### A search among elemental crystals for a target elastic constant C11

The aim is to identify which of 14 elemental crystals has an elastic constant C11 of 96 GPa, to within 20 GPa. The elastic constant C11 is calculated with PET-OMAD-S in UPET 0.3.1, one candidate at a time. Earlier calculations provide the volume per atom for every candidate. These values are collected below.

<table>
<tr><th>candidate</th><th>structure</th><th>volume per atom (Å³)</th></tr>
<tr><td>In</td><td>bcc</td><td>25.83</td></tr>
<tr><td>Mo</td><td>bcc</td><td>15.33</td></tr>
<tr><td>Ru</td><td>hcp</td><td>13.31</td></tr>
<tr><td>C</td><td>I4/mmm</td><td>5.94</td></tr>
<tr><td>Mg</td><td>fcc</td><td>22.53</td></tr>
<tr><td>Fe</td><td>fcc</td><td>9.86</td></tr>
<tr><td>Sr</td><td>fcc</td><td>51.97</td></tr>
<tr><td>Si</td><td>I4_1/amd</td><td>15.04</td></tr>
<tr><td>Na</td><td>bcc</td><td>36.24</td></tr>
<tr><td>Ca</td><td>fcc</td><td>40.50</td></tr>
<tr><td>Na</td><td>hcp</td><td>36.42</td></tr>
<tr><td>Sn</td><td>diamond</td><td>34.79</td></tr>
<tr><td>In</td><td>I4/mmm</td><td>25.81</td></tr>
<tr><td>Cr</td><td>bcc</td><td>11.10</td></tr>
</table>

In selecting candidates, use is made of the observation, based on earlier results for elemental crystals, that a larger volume per atom is mostly associated with a lower elastic constant C11.

1. The first candidate is In (bcc), with an elastic constant C11 of 38 GPa.
2. To raise the result, a candidate with a smaller volume per atom is selected, namely Mg (22.53 Å³). It yields 54 GPa.
3. The straight line defined by the last two results reaches the target at a volume per atom of approximately 13.87 Å³. The next calculation is therefore made for Ru, whose volume per atom of 13.31 Å³ is closest, and gives 583 GPa.
4. Since the result exceeds the target, the next candidate is chosen with a larger volume per atom. This is Mo, with a volume per atom of 15.33 Å³, and its calculation yields 425 GPa.

The search ends here without success. On the basis of the results so far and the rule that directed the search, the wanted crystal would have a volume per atom between 15.33 Å³ and 22.53 Å³. Among the candidates not yet tried, none lies in this interval. The closest value reached was Mg's, 54 GPa.